**Choosing the pressure that gives ScAlP2 (P3m1) a target density**

In this exercise we ask at which pressure the density of ScAlP2 (P3m1) reaches 2.389 g/cm³, within 0.006 g/cm³. We answer it with r2SCAN calculations in GPAW. For this exercise, a calculation can be done at 0, 1, 2 and 4 GPa, but not in between or beyond these values.

Run one is at 2 GPa and yields 2.448 g/cm³. With the result too high, we use a piece of physics: pressure raises the density. That puts the next setting at 0 GPa, and the calculation gives 2.387 g/cm³. We are within the tolerance now, and the search stops. If we interpolate between the runs, the value 2.389 g/cm³ itself lies at about 0.07 GPa.